## A search over biaxial strain in the (0001) plane for a given phonon-limited electron mobility at 300 K in MoN2 (P-6m2)

The question is at which biaxial strain in the (0001) plane the phonon-limited electron mobility at 300 K of MoN2 (P-6m2) reaches 866 cm²/(V s), to within 2 cm²/(V s). We answer it by calculation with r2SCAN in VASP. For the mobility, the bands were fitted to HSE06 in VASP, and the electron–phonon couplings come from a GGA in Quantum ESPRESSO. It is worth stating the constraint explicitly: the only settings available for runs are 0, +0.75, +1.5 and +2.25 %.

A first run at 0 % yields 855 cm²/(V s). The first run used a setting at one end of the available range, and its value came out too low. Only settings on one side remain, so the next run uses +1.5 %. It gives 893 cm²/(V s). If we draw a straight line through the last two points, it meets the target near +0.43 %. We take +0.75 %, the closest setting we have, and obtain 866 cm²/(V s). With this the target of 866 cm²/(V s) is reached within the tolerance, and the search ends after three runs.

In order of execution, the runs discussed so far are summarised below.

```
strain (%),electron mobility at 300 K (cm²/(V s))
0,855
1.5,893
0.75,866
```